This search asks which biaxial strain in the (0001) plane gives BaPbF6 (R-3m) a mean nearest-neighbour distance of 2.178 Å, within 0.001 Å. The calculations are done with r2SCAN in VASP 6.6.1. Runs can be done at -0.8, 0, +0.8 and +1.6 %, but not at any setting in between or beyond.

The first run, at 0 %, gives 2.168 Å. So far the value is too low. Since stretching a crystal usually moves its atoms apart, the next setting to try is +1.6 %, which gives 2.178 Å. That falls close enough to 2.178 Å, and the search is done.